## Ge4TeSeS2 (I-4m2): reaching a target mean nearest-neighbour distance by varying the pressure

The aim is a mean nearest-neighbour distance of 2.72 Å for Ge4TeSeS2 (I-4m2), within 0.01 Å, by changing the pressure. Each setting was calculated with MACE-MPA-0, using MACE 0.3.16. Since the calculations can only be done at 0, 2, 4 and 8 GPa, the question really comes down to which of these settings gets closest.

The first run, at 2 GPa, gives 2.70 Å. The current result is too low, and pressure usually brings the atoms closer together. Putting those two together, the next setting to try was 0 GPa. It gave 2.72 Å. That is within the tolerance, so the search stops here.